To find a crystal among 13 crystals that contain zinc whose volume per atom equals 20.29 Å³ within 0.60 Å³, we calculated the volume per atom candidate by candidate using MACE-MPA-0 in MACE. Each candidate's mean atomic mass was known beforehand and is given in the table below.

| candidate | mean atomic mass (u) |
|---|---|
| Zn3GaAu3Sb (R3m) | 122 |
| MgZnHgO3 (P3m1) | 56 |
| ZnPt6Si (P4/mmm) | 158 |
| ZnCu2PbTe4 (Aem2) | 114 |
| ZnCdCu8O10 (R-3m) | 42 |
| TiZn (CsCl type) | 57 |
| Zn2HgS3 (I2_12_12_1) | 71 |
| ZnHg3Se2S2 (P3m1) | 111 |
| KZn9Co2 (P6/mmm) | 62 |
| Mn6Zn2CN (P4/mmm) | 49 |
| Sc2Zn4FeGe2 (I4/mmm) | 61 |
| LiZnGe (P6_3mc) | 48 |
| Zn3Pb3SeS5 (P3m1) | 88 |

Since earlier results for crystals that contain zinc show that a larger volume per atom is mostly found where the mean atomic mass is higher, the search was directed accordingly.

The initial calculation, for Sc2Zn4FeGe2, gives 17.41 Å³. This is below the target, so we turned to a crystal with a higher mean atomic mass, namely Zn2HgS3 (71 u), which gives 20.07 Å³. This crystal is therefore the one sought, and the search ended after two runs.